You wanted to know which of the 13 crystals of space group R3c has a maximum atomic spin moment of 3.304 μB, within 0.100 μB. Since the maximum atomic spin moment has to be calculated for one candidate at a time, I ran them one after another with PBEsol in the unnamed plane-wave code.

The table below lists the volume per atom of each candidate, taken from earlier calculations.

```
candidate  volume per atom (Å³)
TiAlO3                    9.464
MnSnO3                   11.685
GdGaO3                   11.219
CrSbO3                   11.742
ScCrO3                   10.282
CrBiO3                   11.565
VMnO3                     8.888
MnBiO3                   11.982
TiVO3                     9.830
VCrO3                     9.340
TiGaO3                   10.179
TiCrO3                    9.685
VFeO3                     9.648
```

The choice was guided by earlier results for crystals of space group R3c, where those with a larger volume per atom mostly also have a larger maximum atomic spin moment.

For TiGaO3, the first one I calculated, the result was 0.653 μB.

To bring the value up, the next candidate needed a larger volume per atom, so I took MnBiO3 (11.982 Å³), which gave 3.239 μB.

That makes this crystal the one being looked for, and the search stops here.